**Adjusting the biaxial strain in the (110) plane to reach a required density of HgTe (zinc blende)**

The aim is to find the biaxial strain in the (110) plane that brings the density of HgTe (zinc blende) to 7.649 g/cm³, with a tolerance of 0.010 g/cm³. Runs were done with r2SCAN in VASP 6.6.1. Runs can only be performed at the following settings: -3, -2, -1 and 0 %.

At −2 %, a value of 7.821 g/cm³ is obtained.
The value so far is too high. Since stretching a crystal usually lowers its density, the next run uses 0 %, which gives 7.655 g/cm³.
This falls within the tolerance, so the search is complete after two runs.